### Tuning the Young's modulus of InP (zinc blende) through the share of In replaced by Ga

The question was at which share of In replaced by Ga the Young's modulus of InP (zinc blende) reached 88.19 GPa, within 2.00 GPa. We answered it with PBE calculations in VASP. The answer had to come from runs at 0, 25, 50, 75 and 100 %. Those were the only settings allowed.

A first run at 50 % came out at 98.40 GPa. That was too high. One run did not show which way to go, so we tried 100 %. It gave 127.85 GPa. From the last two runs, a straight line gave about 33 %. We took 25 %, the closest available. It gave 88.27 GPa. The target of 88.19 GPa was met at 25 %, with 88.27 GPa. That took three runs.